I search for the strain along [001] under uniaxial stress that gives La2InRu6Si3 (Pmm2) a volume per atom of 17.34 Å³ (tolerance 0.02 Å³), calculating with PBEsol in GPAW. Runs are possible at -3, -1.5, 0, +1.5 and +3 % only, so I have to work with those points.

First run at +1.5 %: 17.43 Å³.

Stretching a crystal usually gives it more volume. With the current value too high, that points me to 0 %, and the run there gives 17.35 Å³.

That is inside the tolerance, and I need no further runs.